The task is to find, among 11 crystals of four elements, a crystal with a minimum direct gap of 2.26 eV within 0.09 eV. We calculate one candidate after another with HSE06@PBE, using GPAW. The calculations use crystal structures that we relax beforehand with LDA. For every candidate, the mean atomic mass is already known. The table shows these values.

```
candidate    structure  mean atomic mass (u)
ZnCd2Te2Se        Imm2                 104.1
Ba2TaAlO6       P4/mmm                  57.9
GaIn7As2P6          Pm                  75.6
Ba4ZrSnO8         C2/m                  63.4
Sr2TaBiO6         I4/m                  66.1
In2Cd3SiO8          Cm                  51.6
Zn3BeCd4Se8         Pm                  80.4
RbLiPb2Cl6      P4/mmm                  72.0
PdPtSe2S2       P2_1/c                  87.3
NaYAsBr            R3m                  66.7
Cs2Nb2I3Br3       Amm2                 107.2
```

For crystals of four elements, earlier results link a higher mean atomic mass to a smaller minimum direct gap in most cases, and this guides the choice.

The first candidate is GaIn7As2P6, and its minimum direct gap is 1.30 eV. With the result below the target, we turn to a lower mean atomic mass. The candidate Ba4ZrSnO8 has a mean atomic mass of 63.4 u and gives 5.33 eV. From a linear estimate based on the last two results, we expect the target near a mean atomic mass of 72.7 u. The nearest remaining candidate is RbLiPb2Cl6, at 72.0 u, which yields 2.23 eV. That is close enough to 2.26 eV, and the search ends with this crystal.